The task is to find, among 10 crystals of space group Pmn2_1, a crystal with a formation energy of −0.4218 eV/atom, within 0.0700 eV/atom. Candidates are calculated one after another with PBEsol in VASP. The following table gives the volume per atom of the candidates, as obtained in earlier calculations.

```
candidate,volume per atom (Å³)
Hg2TeS,29.76
TaSeO,16.56
TaVCN,9.92
FeBiI,23.70
MnNF,10.52
GaAu2Sb,19.88
FeBiBr,22.13
BeCdO2,10.35
FePCl,14.37
BaSrO4,18.97
```

For crystals of space group Pmn2_1, earlier results indicate that a larger volume per atom mostly goes with a higher formation energy, and the choice of candidates is guided by this.

The search opens with FeBiBr. Its formation energy is −0.0004 eV/atom. Since the value lies above the target, BaSrO4 follows, with its smaller volume per atom of 18.97 Å³. It yields −1.9235 eV/atom. A linear estimate from the last two results suggests a volume per atom of about 21.44 Å³. The closest remaining candidate is GaAu2Sb, at 19.88 Å³, which yields −0.1020 eV/atom. After three runs, the search ends without a match. The results so far, together with the rule that guided the search, place the wanted crystal at a volume per atom between 18.97 Å³ and 19.88 Å³, yet none of the remaining candidates falls within that interval. The closest result was obtained for GaAu2Sb, at −0.1020 eV/atom.